## Maximum zone-centre phonon frequency without LO shift of PbO (P4/nmm) and the biaxial strain in the (001) plane required for a given value

At what biaxial strain in the (001) plane does the maximum zone-centre phonon frequency without LO shift of PbO (P4/nmm) reach 418.95 cm⁻¹, within 1.00 cm⁻¹? Calculations with PBE+D3(BJ) in Quantum ESPRESSO 7.5 are used to answer this. The settings open to calculation are restricted to -1.5, -1, -0.5 and 0 %.

The search begins at 0 %, which gives 396.28 cm⁻¹. The search began at the end of the range. That first value was too low. So the remaining settings all lie on one side. Next comes -1 %, which gives 411.08 cm⁻¹. From the last two runs, a linear estimate puts the target at about -1.53 %. At -1.5 %, the nearest setting to this, the result is 418.50 cm⁻¹. This falls within the tolerance of the target, so the search ends.

The following table gives every run, in the sequence in which it was performed.

| strain (%) | max. phonon at Γ, no LO shift (cm⁻¹) |
|---|---|
| 0 | 396.28 |
| -1 | 411.08 |
| -1.5 | 418.50 |